SnS (rock salt): setting the volume per atom by pressure

For SnS (rock salt), runs with PBEsol in VASP search for the pressure that brings the volume per atom to 22.51 Å³, within 0.09 Å³. At settings other than 0, 1.5, 3 and 4.5 GPa, no runs can be done.

A first calculation at 4.5 GPa returns 22.23 Å³.

So far the result is too low. Because pressure lowers the volume per atom, the search turns to 3 GPa. The run there gives 22.67 Å³. Neither 3 GPa nor 4.5 GPa hits the target of 22.51 Å³ within the tolerance, although the two neighbouring settings bracket it. With 22.67 Å³, 3 GPa comes closest. On a straight line between their results, the target falls at about 3.5 GPa.